## Selecting from selenium-doped crystals by substitution energy

Calculations with PBEsol in the unnamed plane-wave code, done for one candidate at a time, are used to find which of 8 selenium-doped crystals has a substitution energy of 3.8 eV, within 0.1 eV. For each candidate, earlier calculations provide the distance to the site's neighbours:

```
candidate	crystal structure	defect	mean distance to neighbours (Å)
RuO2	P4_2/mnm	Se-doped, cell of 24 atoms	2.24
Zr3O	P6_322	Se-doped, cell of 24 atoms	2.55
AlN	wurtzite	Se-doped, cell of 48 atoms	2.33
HfN	NiAs type	Se-doped, cell of 48 atoms	2.47
LaBr3	P6_3/m	Se-doped, cell of 24 atoms	3.41
NbN	NiAs type	Se-doped, cell of 36 atoms	2.40
SiO2	P3_221	Se-doped, cell of 27 atoms	1.84
Nb3Te	Pm-3n	Se-doped, cell of 32 atoms	2.88
```

Earlier results for selenium-doped crystals show that those with a larger distance to the site's neighbours mostly have a lower substitution energy. This guides the choice of candidates. The first candidate is Se-doped LaBr3, with a substitution energy of 2.4 eV. Too low. Moving to a smaller distance to the site's neighbours, the next choice is Se-doped Nb3Te (2.88 Å), which yields 0.1 eV. The result for Se-doped Nb3Te moved away from the target, against the rule of thumb, so the distance to the site's neighbours is not all that counts. The search continues. Since the result is too low, the next candidate has a smaller distance to the site's neighbours. Se-doped RuO2, with 2.24 Å, gives 3.8 eV. That is close enough to 3.8 eV, so the search stops after three runs.